The aim is to find the pressure at which SrSc2NbO6 (R32) has a change in volume per atom of −1.42 %, to within 0.20 %. Each trial setting is calculated with PET-OMat-S using UPET. Runs are available at 1.5, 3, 4.5 and 6 GPa and at no other settings.

The search opens with a run at 3 GPa, which gives −2.66 %. That is below the target. To learn which way to go we need a second point, and at 4.5 GPa the result is −3.84 %. At 1.5 GPa, the available setting closest to the linear estimate of 1.4 GPa from the last two runs, the result is −1.38 %. That is within the tolerance, and the search stops here, after three runs in total.